Tuning the band gap of SiC (P3m1) by biaxial strain in the (0001) plane

The target is a band gap of 2.893 eV for SiC (P3m1), with a tolerance of 0.020 eV. The setting varied is the biaxial strain in the (0001) plane. Each run uses HSE06@PBE in GPAW 26.7.0. The geometries used here come from an earlier relaxation with PBEsol. The set of possible settings was limited to 0, +1.2, +2.4 and +3.6 %.

Run one is at 0 %, with a result of 2.940 eV. Since the first setting lies at one end of the range, a result that is too high leaves only one side open. The search moves to +1.2 %. This run gives 2.864 eV. No setting meets the target of 2.893 eV. The neighbouring settings 0 % and +1.2 % give results on either side of it, but neither lies within the tolerance. The closer of the two is +1.2 %, with 2.864 eV. A straight line between the two results reaches the target at about +0.7 %.